Finding the share of Al replaced by In that gives Al2S3 (R-3c) the lattice parameter c we want

Our goal here is a lattice parameter c of 16.602 Å for Al2S3 (R-3c), within 0.070 Å. We vary the share of Al replaced by In and calculate each setting with PBEsol in the unnamed code. We can only run calculations at 0, 25, 50, 75 and 100 %, so those are the settings we have to work with.

We begin with 50 %, which gives 16.813 Å. That lands above the target. To see which way to go, we run a second time at 75 % and get 17.252 Å. Wrong direction. We go to the other side, to 0 %, and get 16.305 Å. We take a linear estimate through the last two runs: about 24 %. The nearest available setting, 25 %, gives 16.611 Å. This one lands close enough to 16.602 Å, inside the tolerance, and the search ends.